For Ti2TaNbN4 (P2/m), the task is to find the pressure at which the lattice parameter b comes to 3.0392 Å, give or take 0.0020 Å. The runs were done with PBE in GPAW 26.7.0. Keep in mind that we can only run the calculations at 0, 4, 8 and 12 GPa, so the answer has to be one of those settings.

The first run, at 0 GPa, gives 3.0537 Å.

The current result is too high, and pressure usually shortens the lattice parameters. Putting those two together, the next setting to try was 4 GPa. It gave 3.0399 Å. That is close enough to 3.0392 Å, so no further runs were needed.